Among 9 films with (001) faces, we seek one whose ionisation energy is 7.318 eV, within 0.080 eV. Calculations with PBE in CP2K check the candidates one at a time. The atom positions and cell shapes come from an earlier relaxation with PBEsol.

The band gap of every candidate is already known from earlier calculations. Here they are.

\begin{tabular}{lrrr}
\hline
candidate & crystal structure & film & band gap (eV) \\
\hline
SiGeO4(001) & P-42\_1m & 16.7 Å & 0.932 \\
Ag2CO3(001) & P2\_1/m & 4.9 Å & 1.503 \\
MgTi2O5(001) & Cmcm & 10.0 Å & 2.211 \\
MnWO4(001) & P2/c & 10.0 Å & 1.075 \\
Hf3SnO8(001) & Immm & 10.2 Å & 1.813 \\
BiVO4(001) & I4\_1/a & 5.8 Å & 2.644 \\
ZrTiO4(001) & I4\_1/a & 7.8 Å & 3.093 \\
CdSnO3(001) & Pnma & 11.0 Å & 0.680 \\
TiWO4(001) & P2\_1/c & 9.8 Å & 0.165 \\
\hline
\end{tabular}

Among films with (001) faces, a larger band gap mostly goes with a higher ionisation energy, according to earlier results. The search uses this to pick the next candidate.

For Ag2CO3(001), the first candidate, the ionisation energy is 5.824 eV. To bring the value up, we need a larger band gap. ZrTiO4(001) has 3.093 eV and gives 7.416 eV. A linear estimate puts the ideal band gap at about 2.995 eV. Among those left, BiVO4(001) is nearest with 2.644 eV. It gives 7.288 eV. That matches the target of 7.318 eV. The search ends here, after three runs.